Which of these 9 crystals that contain phosphorus has an effective electron mass of 0.888 mₑ, within 0.030 mₑ? I answered this with PBEsol+D3(BJ) calculations in SIESTA, one candidate after another.

For reference, here is the minimum direct gap of every candidate from earlier calculations.

\begin{tabular}{lr}
\hline
candidate & minimum direct gap (eV) \\
\hline
K5AuAsP (P6\_3mc) & 0.801 \\
InBSbP (R3m) & 0.863 \\
AlIn2As2P (Imm2) & 0.682 \\
P3N5 (Imm2) & 2.872 \\
PF5 (P6\_3/mmc) & 7.094 \\
AlIn5P6 (P3m1) & 1.076 \\
GaIn3P4 (R3m) & 0.645 \\
Al4SbAs2P (Amm2) & 0.639 \\
GaBSbP (R3m) & 1.358 \\
\hline
\end{tabular}

I rely on a trend seen in earlier results for crystals that contain phosphorus: those with a larger minimum direct gap mostly have a larger effective electron mass.

My first calculation is for Al4SbAs2P. The result is 0.252 mₑ.

To bring the value up I go to a larger minimum direct gap: P3N5 at 2.872 eV gives 0.845 mₑ.

The value falls short, so the next candidate is PF5, with the larger minimum direct gap of 7.094 eV. I get 0.882 mₑ.

This is the crystal I was looking for.